We look for a crystal with a minimum direct gap of 1.40 eV within 0.04 eV among 11 crystals that contain magnesium. Each candidate gets its own WC calculation in Elk 10.4.9. We take the crystal structures from an earlier relaxation with PBEsol. We start from the known mean atomic mass of all candidates:

| candidate | mean atomic mass (u) |
|---|---|
| LiMgAs (half-Heusler) | 35.4 |
| CaMg2Bi2 (P-3m1) | 101.3 |
| MgZnCdSe3 (P3m1) | 73.2 |
| MgZn2S3 (P3m1) | 41.9 |
| MgCdTe2 (P3m1) | 98.0 |
| MgZnTl2H6 (Fm-3m) | 50.4 |
| MgZnSe2 (R3m) | 61.9 |
| KMgP (P4/nmm) | 31.5 |
| MgCdSe2 (P-4m2) | 73.7 |
| MgCdS2 (P3m1) | 50.2 |
| MgZnTe2 (P3m1) | 86.2 |

Among crystals that contain magnesium, a higher mean atomic mass mostly goes with a smaller minimum direct gap, according to earlier results. This guides our choice of candidates.

The first candidate is MgZn2S3, and its minimum direct gap comes out as 2.22 eV.

Too high, so we turn to a higher mean atomic mass and pick MgZnTe2 (86.2 u). The result is 1.22 eV.

A straight line through the last two results places the target at a mean atomic mass of about 78.2 u. Among the remaining candidates, MgCdSe2 comes nearest, with 73.7 u, and gives 1.39 eV.

That matches the target 1.40 eV within the tolerance, and the search stops at this crystal after three runs.